At which strain along [11-20] under uniaxial stress does the density of Si6GeSnC6 (R3m) reach 4.117 g/cm³, within 0.004 g/cm³? To answer this, calculations with MACE-MPA-0 in MACE are run at several settings. For this question we are restricted to runs at -2, 0, +1 and +2 %.

The search opens with a run at +1 %, and the result is 4.104 g/cm³.
The result up to this point is too low. It is known that stretching a crystal usually lowers its density, so the setting has to be shifted accordingly, and with 0 % the calculation gives 4.125 g/cm³.
Between the neighbouring settings 0 % and +1 % the result passes the target of 4.117 g/cm³, but neither of them lands within the tolerance. The search therefore stops here, with 0 % as the closest setting at 4.125 g/cm³. Drawing a straight line between the two results, one would expect to hit the target at about +0.4 %.